In this search, the setting that changes is the pressure, and the goal is a lattice parameter c of 6.8642 Å for AlTlAs2 (P4/mmm), within 0.0100 Å. All runs use PBE+D3(BJ) in VASP. The calculations can only be carried out at a fixed set of settings, namely 0, 1.5, 3 and 4.5 GPa.

Starting at 0 GPa, the calculation returns 6.9496 Å. It is known that pressure usually shortens the lattice parameters. Because the result obtained so far is too high, the next run uses 1.5 GPa, and it yields 6.8652 Å. That result lies within the tolerance, and the search ends here, after two runs.